The goal is a crystal with a Debye temperature of 269 K, within 8 K, from among 9 crystals that contain lutetium. Each candidate is computed separately using PET-OMat-S+D3(BJ) in UPET. The table lists the mean nearest-neighbour distance of each candidate, taken from earlier calculations.

```
candidate     structure  mean nearest-neighbour distance (Å)
LuNiP      half-Heusler                                 2.50
Lu2CdS4          spinel                                 2.57
LuNiSb     half-Heusler                                 2.68
Lu2ZnS4          spinel                                 2.45
LuHO2              Pa-3                                 1.47
La3LuN4           Pm-3m                                 2.58
LuTaO4             R-3m                                 2.10
LuNiBi     half-Heusler                                 2.73
Lu2HgS4          spinel                                 2.59
```

For crystals that contain lutetium, earlier results indicate that the Debye temperature is mostly lower where the mean nearest-neighbour distance is larger. This serves as a guide.

The first candidate is La3LuN4. Its Debye temperature comes out as 408 K. The value lies above the target. Next comes LuNiBi, which has a larger mean nearest-neighbour distance, namely 2.73 Å, and gives 274 K. This crystal is the one sought, and the search ends.